To find the pressure that gives ZrNi (Cmcm) a lattice parameter a of 3.2157 Å (within 0.0070 Å), I ran SIESTA with PW91 at several settings. Keep in mind that the settings are limited to 0, 5, 10 and 15 GPa.

The first run, at 0 GPa, gave 3.3115 Å. The value so far is too high. We know that pressure usually shortens the lattice parameters. So I tried 5 GPa next. It gives 3.2633 Å. Drawing a straight line through the last two points gives about 9.9 GPa. The closest I could run was 10 GPa, which gave 3.2152 Å. This lies within the tolerance of the target. The search took three runs.

Here are all the runs, in the order I made them.

```
pressure (GPa),a (Å)
0,3.3115
5,3.2633
10,3.2152
```